A target mean nearest-neighbour distance among crystals that contain magnesium

Calculations with SevenNet-l3i5 in SevenNet are used to find which of 10 crystals that contain magnesium reaches a mean nearest-neighbour distance of 2.37 Å, within 0.03 Å. We go through the candidates one by one. The table below gives the mean atomic mass of each candidate, which is known in advance.

| candidate | structure | mean atomic mass (u) |
|---|---|---|
| Mg2ZnCd3O6 | Cm | 45.6 |
| Mg4SnPbO8 | F-43m | 39.4 |
| Mg4CBr4 | I4/mmm | 47.6 |
| Mg2AlGaIn2O8 | Pm | 35.9 |
| Mg2Sn | antifluorite | 55.8 |
| MgZn2CdO4 | P3m1 | 41.4 |
| Mg2SnPCl3 | P4/mmm | 43.5 |
| MgZn7S8 | Pm | 46.2 |
| MgZn4Te2Se3 | R3m | 77.8 |
| BaSr2MgGe2O8 | P-3m1 | 43.6 |

Earlier results for crystals that contain magnesium show that those with a higher mean atomic mass mostly have a larger mean nearest-neighbour distance. We use this to guide the choice. The first candidate is BaSr2MgGe2O8, which gives 1.95 Å. That is too low, so next we pick a crystal with a higher mean atomic mass: Mg2Sn, at 55.8 u. It gives 2.95 Å. From the last two points, a straight line gives a mean atomic mass of about 48.7 u for the target. We pick Mg4CBr4, whose mean atomic mass of 47.6 u is nearest, and obtain 2.58 Å. The value is above the target. We therefore choose Mg2ZnCd3O6, which has a lower mean atomic mass of 45.6 u, and obtain 2.05 Å. The value is below the target. We therefore choose MgZn7S8, which has a higher mean atomic mass of 46.2 u, and obtain 2.37 Å. We are now within the tolerance, so this is the crystal the search was meant to find.